### Searching among crystals of space group Amm2 for a crystal with a given formation energy

Question: which of these 9 crystals of space group Amm2 reaches a formation energy of -0.4056 eV/atom, within 0.1000 eV/atom? I answer it by calculating candidates one by one with PBE in VASP.

Here is the mean nearest-neighbour distance of each candidate as known from earlier calculations.

| candidate | mean nearest-neighbour distance (Å) |
|---|---|
| LaNbGe2O6 | 1.936 |
| Ca2Zr2Se5S | 2.681 |
| SrTi2PbO6 | 1.994 |
| MgV2SnO8 | 1.861 |
| Ti2TaRu3Ge3 | 2.551 |
| Mg14SiSb | 3.090 |
| Hf3VCN3 | 2.211 |
| Ni2Ir4Ge3 | 2.509 |
| SrTi2SnO6 | 1.981 |

Earlier results for crystals of space group Amm2 show that those with a larger mean nearest-neighbour distance mostly have a higher formation energy. I use this to choose the next candidate. I start with SrTi2SnO6, whose formation energy comes out as -2.7542 eV/atom. To bring the value up I need a larger mean nearest-neighbour distance, so I calculate Mg14SiSb (3.090 Å) and find 0.0066 eV/atom. The value is too high, so the next candidate is Ca2Zr2Se5S, with a smaller mean nearest-neighbour distance of 2.681 Å. It yields -1.3732 eV/atom. After three runs, the results and the rule that guided the search place the wanted crystal at a mean nearest-neighbour distance between 2.681 Å and 3.090 Å. None of the candidates I have not yet tried has a mean nearest-neighbour distance in that range, so the search ends without a match. The closest result I obtained was that of Mg14SiSb, at 0.0066 eV/atom.